### Finding the biaxial strain in its plane that gives ScSbSe3 (single layer) a chosen minimum direct gap

Here the biaxial strain in its plane serves as the setting to be tuned. The goal is a minimum direct gap of 1.343 eV for ScSbSe3 (single layer), within 0.005 eV, as calculated with PBEsol in GPAW 26.7.0. The calculations are available only at the following settings: -0.8, 0, +0.8 and +1.6 %.

The first run, at -0.8 %, gives 1.417 eV. The first run was made at an extreme setting. Its result was too high. This left only the settings on one side as candidates. The next choice was 0 %, which gave 1.385 eV. The last two runs suggest, by a linear estimate, a setting of about +1.05 %. The closest available one is +0.8 %. It gives 1.355 eV. The result moved toward the target without reaching it. A run further along, at +1.6 %, gives 1.328 eV. The target of 1.343 eV lies between the results for +0.8 % and +1.6 %. These two settings are neighbours among those available. Neither result lies within the tolerance. The closer of the two is +0.8 %, with 1.355 eV. A straight line between the two results reaches the target at about +1.16 %.